We search 9 crystals of three elements for an elastic constant C33 of 292.17 GPa, within 9.00 GPa. One candidate is calculated at a time, with PBEsol in VASP 6.6.1. Earlier calculations give the mean nearest-neighbour distance of every candidate. The values are listed below.

| candidate | mean nearest-neighbour distance (Å) |
|---|---|
| CaZn3O4 (P3m1) | 1.9930 |
| Si2SnC (I-42d) | 2.1042 |
| KCdP (P4/nmm) | 2.9136 |
| Ba2HfO4 (I4/mmm) | 2.2431 |
| HfGeS (P4/nmm) | 2.6243 |
| CdPb2Se3 (P-3m1) | 2.9395 |
| Cs2PtC2 (P-3m1) | 2.2140 |
| GaAlN2 (R-3m) | 2.0546 |
| LiSbS2 (P-3m1) | 2.7008 |

The search relies on a rule for crystals of three elements. From earlier results, those with a larger mean nearest-neighbour distance mostly show a lower elastic constant C33.

The search begins with HfGeS, which gives 275.91 GPa.

This is too low. So a crystal with a smaller mean nearest-neighbour distance is next: Ba2HfO4, with 2.2431 Å. It gives 206.50 GPa.

Ba2HfO4 goes the wrong way. The mean nearest-neighbour distance alone does not decide the result. We continue. As the value fell short of the target, GaAlN2, whose mean nearest-neighbour distance is smaller at 2.0546 Å, was calculated next and gave 588.43 GPa.

A straight line through the last two results puts the target at a mean nearest-neighbour distance of about 2.2008 Å. Among those left, Cs2PtC2 comes nearest (2.2140 Å). It gives 293.28 GPa.

The search is complete. This is the crystal it was looking for.